### Tuning the mean nearest-neighbour distance of WMoO6 (P4/mmm) through the pressure

The question for WMoO6 (P4/mmm) is this: at which pressure does its mean nearest-neighbour distance come to 1.895 Å, within 0.001 Å? Calculations with PBEsol in CP2K 2026.2 will tell us. The only settings at which we can run the calculation are 0, 4, 8 and 12 GPa.

At 4 GPa, the first calculation gives a value of 1.885 Å. We know that pressure usually brings the atoms closer together. With the current value too low, this points us toward 0 GPa, and the run there gives 1.895 Å. That falls within the tolerance, so no further runs are needed, and the search is complete after two runs.